# Finding the biaxial strain in its plane that gives HfPbPN (single layer) the density of states near the Fermi level we want

At which biaxial strain in its plane does HfPbPN (single layer) reach a density of states near the Fermi level of 0.479 states/eV per atom, within 0.003 states/eV per atom? We answer that by running PBEsol calculations in FLEUR. For the structures, we started from ones relaxed with PBE. The runs are limited to -3, -1.5, 0, +1.5 and +3 %, with nothing in between.

The first run, at 0 %, gives 0.329 states/eV per atom. The value is below the target, but one run doesn't tell us which way to move. At +1.5 % we get 0.272 states/eV per atom. A linear estimate based on the last two runs says about -3.9 %. The nearest setting we have is -3 %, giving 0.489 states/eV per atom. The results at -3 % and 0 % straddle the target, so we go to -1.5 %, between the two, and get 0.474 states/eV per atom. The target of 0.479 states/eV per atom lies between the results for -3 % and -1.5 %, which are neighbouring settings, but neither one is within the tolerance. The closer of the two is -1.5 %, at 0.474 states/eV per atom. A straight line between the two results would hit the target at about -2.0 %.